A search among crystals that contain tin for a given mean nearest-neighbour distance

Among 12 crystals that contain tin, one with a mean nearest-neighbour distance of 2.2513 Å, within 0.0300 Å, is sought. Calculations with PBE in VASP 6.6.1 are run one candidate at a time.

The mean atomic mass is known for all candidates. It is listed below.

```
candidate             structure  mean atomic mass (u)
Ge2SnTeS2                  P3m1                    76
ZnSnO2                     P3m1                    54
MgAuSn             half-Heusler                   113
KSn2BiO6                   Pmm2                    58
Ge3Sn4C3                   Imm2                    73
SnSb                  NiAs type                   120
CdSnPbS3                     Pm                    89
Cu4SnSb10                   R3m                   106
Hf4Si2GeSnO16             P-4m2                    51
SnSiO3         cubic perovskite                    39
SiSnS4                     Fmm2                    46
Ni3Cu2Sn2                    Cm                    77
```

Earlier results for crystals that contain tin show a trend. Those with a higher mean atomic mass mostly have a larger mean nearest-neighbour distance. We use this to guide the choice. The search begins with ZnSnO2. Its mean nearest-neighbour distance is 2.0930 Å. This is too low, so the next candidate has a higher mean atomic mass: KSn2BiO6, with 58 u. It gives 2.1671 Å. The value falls short of the target. Ge3Sn4C3, whose mean atomic mass is higher at 73 u, is calculated next. It gives 2.2291 Å. This is the crystal we were looking for. No more candidates are needed.